Which of 14 crystals that contain aluminium has a bulk modulus of 211 GPa, to within 6 GPa? Each candidate is calculated in turn with PET-OMAD-S+D3(BJ) in UPET 0.3.1. Each candidate's formation energy is already known from earlier work and is given in the table below.

| candidate | formation energy (eV/atom) |
|---|---|
| Al2GaSbAs2 (I-4m2) | −0.1941 |
| AlIn3Sb2As2 (Fmm2) | −0.0728 |
| AlGa3SbAs3 (Amm2) | −0.2176 |
| Sc4AlInN6 (C2/m) | −1.6657 |
| Al5InP6 (Cm) | −0.4489 |
| Sc2Al3GaN6 (P3m1) | −1.4852 |
| AlGaPN (P3m1) | −0.5542 |
| Al4TeSeS2 (P3m1) | −0.6022 |
| Y2Al2Ga3N7 (R3m) | −0.9714 |
| AlSb (zinc blende) | −0.0300 |
| AlGa3P4 (P-43m) | −0.4075 |
| ScAl4GaIn2N8 (Cm) | −1.0220 |
| LiAlSi2N4 (I-4) | −1.3977 |
| AlBAsN (R3m) | −0.6385 |

Earlier results for crystals that contain aluminium show that those with a higher formation energy mostly have a lower bulk modulus, which guides the choice of candidate.

First, AlGa3P4 is calculated: 85 GPa. As the result is too low, the search moves to a lower formation energy, choosing LiAlSi2N4 (−1.3977 eV/atom). This gives 190 GPa. A linear estimate from the last two results points to a formation energy of roughly −1.5957 eV/atom. The closest remaining candidate is Sc4AlInN6, at −1.6657 eV/atom, which gives 209 GPa. With this result the crystal sought has been found, and the search ends.